Screening crystals that contain molybdenum by volume per atom

The aim is to find, among 11 crystals that contain molybdenum, a crystal whose volume per atom comes to 16.9 Å³ within 0.1 Å³. The volume per atom of one candidate at a time is calculated with PBE+D3(BJ) in VASP.

For every candidate, the mean atomic mass is known in advance and is listed in the following table.

| candidate | structure | mean atomic mass (u) |
|---|---|---|
| Mo2TeSe3 | Pmc2_1 | 93 |
| WMo2SeS5 | P3m1 | 68 |
| NbWMo2S8 | P-6m2 | 60 |
| Ti3W2MoSe12 | P-62m | 86 |
| TiMoSe4 | Pmma | 77 |
| MoSnS4 | P2_1/m | 57 |
| VMoS4 | P-3m1 | 46 |
| W3MoSe4S4 | Pmm2 | 91 |
| Nb2WMoSe8 | Pmm2 | 91 |
| Mo2Te3Se | Pm | 109 |
| Nb2Mo2Se3S5 | P3m1 | 65 |

Since earlier results for crystals that contain molybdenum show that those with a higher mean atomic mass mostly also have a larger volume per atom, the mean atomic mass served as a guide in choosing the next candidate.

The search starts with WMo2SeS5, whose volume per atom comes out at 17.6 Å³. Since the value lies above the target, the search moves to a lower mean atomic mass and takes NbWMo2S8 (60 u), which yields 17.6 Å³. The result is too high. A crystal with a lower mean atomic mass is chosen next, namely MoSnS4, with 57 u, and the calculation gives 19.9 Å³. With MoSnS4, the result moved the wrong way despite the rule of thumb, so other factors besides the mean atomic mass play a part. The search is continued. To bring the value down, the search turns to VMoS4, which has a lower mean atomic mass of 46 u. Its result is 16.9 Å³. This crystal is therefore the one the search was looking for, found after four runs.